The question addressed here is at which strain along [0001] under uniaxial stress the volume per atom of Al2AsP (P3m1) reaches 21.854 Å³, within 0.020 Å³. It is answered by GFN1-xTB calculations in tblite 0.8.0. Only the settings 0, +1, +2 and +3 % are accessible to the calculations.

The search begins at 0 %, where the value is 21.489 Å³. The current value is too low. It is known that stretching a crystal usually gives it more volume. The search therefore moves to +2 %, which yields 21.728 Å³. The straight line through the two most recent results meets the target at roughly +3.1 %. At +3 %, the nearest setting that can be used, the calculation gives 21.855 Å³. This value meets the target of 21.854 Å³ within the tolerance, and no further run is needed.